Problem: find one of 8 crystals that contain cobalt with a Sommerfeld coefficient of 3.867 mJ/(K²·mol of atoms), allowing 0.400 mJ/(K²·mol of atoms). Calculations use PBEsol+DMFT in w2dynamics, one candidate at a time. Structural relaxation was carried out separately, with PBEsol, prior to these calculations. The calculations assume a paramagnet at 600 K. The maximum instantaneous d-shell moment of each candidate is known from earlier calculations and is listed below.

| candidate | max. instantaneous moment of a d shell (μB) |
|---|---|
| CoNi3Ag4 (R3m) | 1.87 |
| TaAlCoIr (P4mm) | 1.40 |
| Co3Rh (Cu3Au type) | 1.64 |
| Ti3Co4Ag (C2/m) | 1.62 |
| NbCo2 (cubic Laves) | 1.75 |
| Al5Co4Pt (P4/mmm) | 1.32 |
| Ga2CoNi (P4/mmm) | 1.38 |
| Ti3CoS6 (R-3) | 1.52 |

Among crystals that contain cobalt, a larger maximum instantaneous d-shell moment mostly goes with a larger Sommerfeld coefficient, according to earlier results. The search uses this rule.

A first calculation, for Co3Rh, yields a Sommerfeld coefficient of 11.735 mJ/(K²·mol of atoms).

The value exceeds the target, so the choice moves to a smaller maximum instantaneous d-shell moment. TaAlCoIr (1.40 μB) gives 1.545 mJ/(K²·mol of atoms).

The result is below target, so a larger maximum instantaneous d-shell moment is called for. Ti3CoS6 has 1.52 μB and comes out at 2.214 mJ/(K²·mol of atoms).

The result falls short of the target. We therefore choose Ti3Co4Ag, whose maximum instantaneous d-shell moment is larger (1.62 μB), and obtain 2.589 mJ/(K²·mol of atoms).

The search stops here after four runs. The rule and the data collected up to this point place the maximum instantaneous d-shell moment of the wanted crystal between 1.62 μB and 1.64 μB, and none of the remaining candidates falls in that range. Of all results, Ti3Co4Ag's value of 2.589 mJ/(K²·mol of atoms) came closest.